Using RPBE in SIESTA 5.4.2, we look for the biaxial strain in the (10-10) plane at which Li2Mg3Au (P-3m1) has an in-plane stress of 0.73 GPa, give or take 0.10 GPa. The settings we can compute are limited to -1.5, -0.75, +0.75 and +1.5 %.

The starting point is +1.5 %, with a result of 1.23 GPa. The value so far is too high. Since more stretching needs more tensile stress, the next setting to try is -0.75 %, which gave -0.67 GPa. A linear estimate based on the last two runs gives about +0.91 %. The closest available choice is +0.75 %, which yields 0.68 GPa. This meets the target of 0.73 GPa within the tolerance, so no further runs are needed.

All of the runs mentioned above are gathered in the following table, in the order they were made.

| strain (%) | in-plane stress (GPa) |
|---|---|
| 1.5 | 1.23 |
| -0.75 | -0.67 |
| 0.75 | 0.68 |